At which thickness of a film with (11-20) faces does MgZnO2 (P3m1) have a mean nearest-neighbour distance of 1.949 Å, to within 0.001 Å? We address this with PBE calculations in VASP. The set of possible settings was limited to 4.9, 6.6, 8.2 and 9.9 Å.

We begin at 4.9 Å. The result is 1.926 Å.

Since the first setting lies at one end of the range, a result that is too low leaves only one side open. The search moves to 6.6 Å. This run gives 1.928 Å.

The result moved toward the target but fell short. We continue to 9.9 Å. This gives 1.950 Å.

The tolerance is met, and the search stops after three runs.